Using PBE+D3(BJ) in GPAW, I vary the strain along [11-20] under uniaxial stress until the transverse strain of Se (P3_121) is −0.24 % to within 0.05 %. The settings open to me are -2, -1, +1 and +2 %, and nothing else.

First setting tried: −1 %. Result: 0.23 %.

Result is too high. From physics, a crystal that is stretched in one direction usually shrinks across it. Next I ran +1 %, and it gave −0.23 %.

That matches −0.24 % within tolerance. Done.